At which share of Ga replaced by Al does the heat capacity at 300 K of GaCuO2 (R-3m) come to 17.9 J/(K·mol of atoms), within 0.1 J/(K·mol of atoms)? This is answered with calculations in VASP 6.6.1, using PBEsol. The available settings are limited to 0, 33.3, 66.7 and 100 %.

The search starts at 0 %. The result is 19.5 J/(K·mol of atoms). With the starting setting at the edge of what is available and its result above the target, the search can only proceed in one direction. It moves to 33.3 %, where the calculation returns 19.0 J/(K·mol of atoms). The last step went the right way but not far enough. The next run is at 66.7 %, further on. It gives 18.5 J/(K·mol of atoms). The last step moved toward the target but fell short. So the next setting is 100 %, further along. The result is 17.9 J/(K·mol of atoms). The result falls inside the tolerance. The search is complete.